For Ni2SiGe (Pmm2), the thickness of a film with (110) faces is sought at which the density of states near the Fermi level equals 0.40 states/eV per atom, within 0.01 states/eV per atom. Calculations with PW91, carried out in GPAW 26.7.0, provide the answer. All structures used here were first relaxed with PBE. The available settings are restricted to 4.6, 6.9, 9.1 and 11.4 Å, and no intermediate values can be computed.

A first calculation at 9.1 Å yields 0.29 states/eV per atom. Being too low, this value calls for a second run, since the direction of change cannot be inferred from one result. At 4.6 Å the value is 0.40 states/eV per atom. It agrees with the target of 0.40 states/eV per atom within the tolerance, which concludes the search.